We search for the strain along [110] under uniaxial stress at which the volume per atom of TaC (rock salt) reaches 11.10 Å³ within 0.01 Å³, using r2SCAN calculations in VASP 6.6.1. The available settings are limited to -0.8, 0, +0.8 and +1.6 %.

The first run, at 0 %, gives 11.15 Å³. The current value is too high. Since stretching a crystal usually gives it more volume, the next run uses -0.8 % and gives 11.10 Å³. This value is within the tolerance, which ends the search.